**A search of crystals of space group R-3m for a given volume per atom**

The target is a volume per atom of 13.51 Å³, within 0.80 Å³, among 12 crystals of space group R-3m. Calculations with PET-OMat-S in UPET 0.3.1 were done for one candidate at a time.

The mean atomic mass of each candidate is already known and is listed in the table below.

| candidate | mean atomic mass (u) |
|---|---|
| MoSn3S8 | 59 |
| Li3FeNi3O8 | 25 |
| Al3Rh | 46 |
| Cd4SnTe5 | 121 |
| Li2GaNi3 | 43 |
| MnNi6O8 | 36 |
| SnPbTe2 | 145 |
| MnTe | 91 |
| AuPd | 152 |
| TiNb6N7 | 50 |
| CoPt | 127 |
| Rh4SiAs | 86 |

The choice of candidates was guided by earlier results for crystals of space group R-3m, in which a higher mean atomic mass is mostly accompanied by a larger volume per atom.

The search started with Al3Rh, giving a volume per atom of 15.44 Å³. Since the result is too high, I moved to MnNi6O8, whose mean atomic mass is lower at 36 u, and this gives 9.97 Å³. A linear estimate based on the last two results suggests a mean atomic mass of about 42 u. Of the remaining crystals, Li2GaNi3 (43 u) lies nearest to this, and its result is 13.09 Å³. As this falls within the tolerance, this crystal is the one sought, and no further crystals were examined.